Finding the strain along [11-20] under uniaxial stress that gives AlN (wurtzite) a target minimum direct gap

We look for the strain along [11-20] under uniaxial stress that brings the minimum direct gap of AlN (wurtzite) to 5.80 eV, with a tolerance of 0.01 eV. Each run uses G0W0@PBEsol in VASP. Before these calculations, another method, PBEsol, relaxed the structures. For this task, you pick your runs from -2.25, -1.5, -0.75 and 0 % and from nothing else.

A first calculation at 0 % gives 5.76 eV. The first value is too low, and the setting behind it already lies at the edge of the range. The remaining candidates all lie on one side, and -1.5 % comes next. It yields 5.88 eV. A linear estimate from the last two runs points to about -0.50 %. You take the closest setting, -0.75 %, and get 5.82 eV. No setting reaches the target of 5.80 eV. The neighbouring settings -0.75 % and 0 % give results on either side of it, but neither lies within the tolerance. The closer one is -0.75 %, with 5.82 eV. A straight line between the two results crosses the target at about -0.50 %.